For AlIn2P3 (P3m1) we seek the strain along [0001] under uniaxial stress that brings its band gap to 2.106 eV, allowing a tolerance of 0.010 eV. The calculations are run with GLLB-SC in GPAW. It should be borne in mind that the atomic positions and cell shapes come from a prior relaxation with PBE. We are restricted to the settings -1.6, -0.8, 0, +0.8 and +1.6 %, since runs are possible at these and at no others.

At +0.8 % the calculation gives 2.022 eV.

We are below the target, but with only one point we cannot say which way to move. A run at -0.8 % gives 2.167 eV.

A straight line through the last two runs reaches the target at about -0.13 %. The nearest available setting is 0 %, which gives 2.100 eV.

This lies within the tolerance, so we are finished after three runs.